The strain along [100] under uniaxial stress is to be found at which BaSrTi2O6 (Amm2) has a mean nearest-neighbour distance of 2.0648 Å, within 0.0006 Å. Calculations are done with PET-MAD-S 1.6 in UPET. Calculations are possible at -1, -0.5, 0, +0.5 and +1 % and at no other setting.

At -0.5 %, the first result is 2.0573 Å. The value so far is too low. Since stretching a crystal usually moves its atoms apart, +0.5 % was run next. It gave 2.0638 Å. Not far enough yet. Continuing in the same direction, the run at +1 % gives 2.0666 Å. The results of +0.5 % and +1 %, two neighbouring settings, lie on either side of 2.0648 Å. Neither is within the tolerance, so no setting is found. The nearer result is that of +0.5 %, 2.0638 Å. Interpolating linearly gives an estimate of about +0.68 %.